The task is to find, among 11 titanium vacancies, one whose defect formation energy is 3.139 eV, within 0.080 eV. Candidates are calculated one after another with PBEsol in VASP. The table below lists the outward shift of the neighbours for each candidate, taken from earlier calculations.

```
candidate   crystal structure                                                 defect  mean outward shift of neighbours (Å)
Ti2Pt2SiGe                R3m             Ti vacancy (site 1 of 2), cell of 23 atoms                                  0.01
HfTiNb2N4                Pmm2                           Ti vacancy, cell of 31 atoms                                  0.09
TiNiSn           half-Heusler                           Ti vacancy, cell of 23 atoms                                  0.05
TiNbH4                   R-3m                           Ti vacancy, cell of 23 atoms                                 -0.03
TiZn3              Cu3Au type                           Ti vacancy, cell of 31 atoms                                 -0.06
Ti2AlMo               Heusler                           Ti vacancy, cell of 31 atoms                                 -0.08
TiNbSi4                  Amm2                           Ti vacancy, cell of 29 atoms                                 -0.10
ZrTi3Si8                 C222            Ti vacancy (10-fold site), cell of 35 atoms                                 -0.03
Ti3NbCo8                P-4m2  Ti vacancy (next to 12 Co and 4 Ti), cell of 23 atoms                                 -0.04
TiAl6W                   Cmmm                           Ti vacancy, cell of 31 atoms                                 -0.02
TiWN                     P3m1                           Ti vacancy, cell of 26 atoms                                  0.01
```

The choice is guided by earlier results for titanium vacancies, where a larger outward shift of the neighbours mostly went along with a higher defect formation energy. The calculation for the Ti vacancy in TiNbSi4, our first candidate, gives a defect formation energy of 2.144 eV. The result is below the target, which points to a crystal with a larger outward shift of the neighbours. For the Ti vacancy in Ti3NbCo8, with an outward shift of the neighbours of -0.04 Å, the value obtained is 3.152 eV. That matches the target within the tolerance. This crystal is the one we were looking for.